### CdBr2 (R-3m): dependence of the electron affinity on number of layers

Target: an electron affinity of 4.00 eV (tolerance 0.03 eV) for CdBr2 (R-3m), adjusted through the number of layers. Method: PBEsol+D3, PySCF. The structures used in these calculations had previously been relaxed with r2SCAN+D3(BJ). Calculations are available only at 1, 2, 3 and 5 layers.

The search starts at 2 layers, with a result of 4.28 eV. The value is too high. To determine the direction of change, a second run at 5 layers was made, which gives 4.49 eV.

The value departed further from the target. The next run was therefore made at 1 layer, on the other side, and yields 3.99 eV. With this result inside the tolerance, the search is complete. It required three runs.